### GeO2 (P3_121): finding the share of Ge replaced by Ti that gives the wanted lattice parameter c

At what share of Ge replaced by Ti does the lattice parameter c of GeO2 (P3_121) reach 6.11 Å, within 0.03 Å? We answer this with PBE calculations in ABINIT. The calculations can be done at 0, 33.3, 66.7 and 100 %. No other settings are available.

First run: at 33.3 %, we get 5.88 Å.

That is too low. One run does not tell us which way to go, so we try a second setting, 66.7 %. It gives 6.10 Å.

That falls within the tolerance. We are done after two runs.